Which strain along [010] under uniaxial stress gives AlGa2N3 (Cmc2_1) a density of 5.120 g/cm³? A result within 0.005 g/cm³ counts as a hit. Runs are made with WC in SIESTA 5.4.2. Only a fixed set of settings is available. These are 0, +1.2, +2.4 and +3.6 %.

At 0 %, the first run gives 5.154 g/cm³. The last result was too high. The next step follows from the fact that stretching a crystal usually lowers its density. We therefore try +2.4 %. The run gives 5.091 g/cm³.

Draw a straight line through the last two results. It meets the target near +1.3 %. The closest setting we can use is +1.2 %, which gives 5.122 g/cm³. The result agrees with 5.120 g/cm³ within the tolerance. The search ends after three runs.